**Crystals of space group I-4m2 that contain sulfur: selection by effective hole mass**

Calculations with PBEsol in VASP, made for one candidate at a time, are used to identify which of 14 crystals of space group I-4m2 that contain sulfur has an effective hole mass of 0.30 mₑ, within 0.01 mₑ. The following table lists the minimum direct gap of each candidate, known from earlier calculations.

```
candidate,minimum direct gap (eV)
Cd5Se4S,0.547
Cd5Se2S3,0.721
Zn3Hg2SeS4,0.309
MgZn2S3,2.388
ZnCd2S3,1.223
Mg4CdS5,2.597
MgZn2SeS2,1.931
Zn5TeS4,1.143
MgCd2S3,1.641
Mg2HgSe2S,1.025
BeCd2Te2S,0.932
Zn3Te2S,1.017
Zn2CdSe2S,1.022
Cd5S4O,0.649
```

Guided by earlier results for crystals of space group I-4m2 that contain sulfur, in which a larger minimum direct gap mostly came with a larger effective hole mass, the search picks its candidates accordingly.

First in line is Zn3Te2S. Its calculated effective hole mass is 0.21 mₑ. A larger minimum direct gap is needed after this low result, and MgCd2S3, at 1.641 eV, is calculated next, giving 0.41 mₑ. According to a linear estimate from the last two results, the target corresponds to a minimum direct gap of about 1.298 eV. The nearest remaining candidate is ZnCd2S3, at 1.223 eV, which yields 0.30 mₑ. That crystal meets the target of 0.30 mₑ, and the search stops here.